The search looks among 10 crystals of three elements for one with a minimum direct gap of 3.70 eV ± 0.10 eV. Candidates are calculated one by one with PBE in GPAW.

Earlier calculations give the formation energy of each candidate, listed below.

| candidate | structure | formation energy (eV/atom) |
|---|---|---|
| Zn2BrN | P3m1 | -0.17 |
| Al4SbAs3 | Pmm2 | -0.39 |
| Cs2BrCl | C2/m | -1.95 |
| TiPb3F10 | Pmmm | -2.55 |
| PBrF4 | P4/nmm | -1.87 |
| GeSiO3 | Amm2 | -1.81 |
| Ga4AsP3 | P-4m2 | -0.39 |
| AlGa2P3 | P3m1 | -0.49 |
| ScTaO4 | P2_1/c | -3.16 |
| Y2ZrO5 | Cmcm | -3.55 |

The search draws on a trend seen earlier for crystals of three elements: a higher formation energy mostly comes with a smaller minimum direct gap. We start with PBrF4: 2.26 eV. To bring the value up, ScTaO4 is chosen for its lower formation energy of -3.16 eV/atom. It yields 3.71 eV. This value matches the target of 3.70 eV within the tolerance, so the search ends with this crystal.